### Locating a prescribed minimum direct gap among crystals that contain phosphorus

The task is to identify, among 10 crystals that contain phosphorus, one with a minimum direct gap of 1.627 eV within 0.090 eV. Calculations with HSE03 in VASP 6.6.1 are carried out for one candidate at a time. Structural relaxation had been carried out in advance with PBE, and the resulting geometries were used as given. The mean atomic mass of each candidate is already known and is listed in the following table.

<table>
<tr><th>candidate</th><th>mean atomic mass (u)</th></tr>
<tr><td>AlP (zinc blende)</td><td>28.98</td></tr>
<tr><td>GaInAsP (Pmm2)</td><td>72.61</td></tr>
<tr><td>In8SbP7 (Cm)</td><td>78.57</td></tr>
<tr><td>AsPS4 (I-4)</td><td>39.02</td></tr>
<tr><td>Li3PSe2S2 (Fmm2)</td><td>34.23</td></tr>
<tr><td>In4As3P (Cm)</td><td>89.38</td></tr>
<tr><td>InP2N3 (Cm)</td><td>36.46</td></tr>
<tr><td>ZnSnAsP (Cc)</td><td>72.50</td></tr>
<tr><td>B2SbP (P3m1)</td><td>43.59</td></tr>
<tr><td>Na2InCuP2 (P-4m2)</td><td>47.72</td></tr>
</table>

For crystals that contain phosphorus, a higher mean atomic mass has mostly been accompanied by a smaller minimum direct gap in earlier results. This relation is used to direct the search.

The first candidate is In8SbP7, whose minimum direct gap comes out as 0.268 eV.

The last result is too low, so a crystal with a lower mean atomic mass was taken next: Na2InCuP2, with a mean atomic mass of 47.72 u. It gave 0.589 eV.

Since the value falls short of the target, the next candidate was chosen with a lower mean atomic mass. This is AlP, at 28.98 u, and the result was 3.782 eV.

A linear estimate from the last two results suggests a mean atomic mass of roughly 41.63 u. The closest remaining candidate is B2SbP, with 43.59 u, whose calculation yielded 1.666 eV.

This crystal meets the requirement, and the search is accordingly closed.